In this search, the setting that changes is the pressure, and the goal is a density of 4.71 g/cm³ for TiMnO3 (R3c), within 0.01 g/cm³. All runs use rigid-ion Morse in LAMMPS 22 Jul 2025. Only the following settings can be computed: 0, 2, 4 and 8 GPa.

The search opens at 0 GPa, with a result of 4.66 g/cm³.
It is known that pressure raises the density. Because the result obtained so far is too low, the next run uses 4 GPa, and it yields 4.76 g/cm³.
Drawing a straight line through the two most recent results points to about 2.0 GPa. We take the closest setting, 2 GPa, and get 4.71 g/cm³.
This is close enough to the target of 4.71 g/cm³, so the search stops after three runs.